Our question concerns SrTiO3 (cubic perovskite): which biaxial strain in the (001) plane yields a minimum direct gap of 3.459 eV within 0.005 eV? We proceed by running G0W0@PBE calculations in VASP 6.6.1. The geometries used here come from an earlier relaxation with PBE. Calculations are available only at 0, +0.5, +1 and +1.5 %, so the answer has to be one of these settings.

The first run, at 0 %, gives 3.552 eV. Too high at the outermost setting: the remaining candidates all lie on one side. Moving to +1 %, we obtain 3.490 eV. The linear estimate from the last two runs is about +1.50 %. The nearest setting we can use is +1.5 %, giving 3.457 eV. The result is therefore acceptable and no further runs are needed.